Reaching a chosen band gap in GeSnSe4 (single layer) by adjusting biaxial strain in its plane

The question here concerns GeSnSe4 (single layer): what biaxial strain in its plane brings its band gap to 0.22 eV, give or take 0.01 eV? Calculations with PBE, carried out in CP2K, provide the answer. For this question we are restricted to runs at -2.4, -1.2, 0, +1.2 and +2.4 %.

A first calculation at +1.2 % returns 0.34 eV. So far the value is above the target. To learn which way to go, we make a second run at -1.2 %, and it returns 0.22 eV. That is within the tolerance around the target of 0.22 eV, which brings the search to an end.